Dependence of the density of EuMg2Bi2 (P-3m1) on the biaxial strain in the (0001) plane

The question here is which biaxial strain in the (0001) plane gives EuMg2Bi2 (P-3m1) a density of 6.406 g/cm³, within 0.009 g/cm³. It is answered by a series of MACE-MPA-0 calculations in MACE. Calculations are available only at the settings 0, +0.8, +1.6 and +2.4 %.

Starting at 0 %, the calculation produces 6.527 g/cm³. At this stage the value was too high. It is known that stretching a crystal usually lowers its density. The search therefore turned to +0.8 %, and the result was 6.467 g/cm³.

A linear estimate from the last two results places the target near +1.61 %. The closest setting that can be used is +1.6 %, and it yields 6.405 g/cm³. Since this value is within the tolerance of the target value, no further runs are needed.